Screening of crystals of space group I-4 that contain nitrogen by band gap

Of 9 crystals of space group I-4 that contain nitrogen, the one whose band gap equals 1.7 eV to within 0.2 eV is to be identified. Calculations are done singly, with r2SCAN using the unnamed plane-wave code. Earlier calculations provide the volume per atom for every candidate, as given in the following table.

| candidate | volume per atom (Å³) |
|---|---|
| SiGe2SnN4 | 13.98 |
| Al2GaInN4 | 11.78 |
| TiSiGe2N4 | 13.21 |
| AlIn2BN4 | 11.15 |
| Ag2AsPN4 | 11.88 |
| LiH2N | 7.82 |
| Zn2GaPN4 | 10.60 |
| AlIn2SbN4 | 14.86 |
| Ca2SiGeN4 | 12.54 |

Among crystals of space group I-4 that contain nitrogen, a larger volume per atom has in earlier results mostly gone with a smaller band gap, and the selection is made accordingly.

The search began with TiSiGe2N4. Its band gap came out as 0.0 eV.

Too low. Following the rule of thumb, AlIn2BN4 was chosen next for its smaller volume per atom of 11.15 Å³, and it gave 1.8 eV.

The result matches the target of 1.7 eV, so this is the crystal that was looked for. The search took two runs.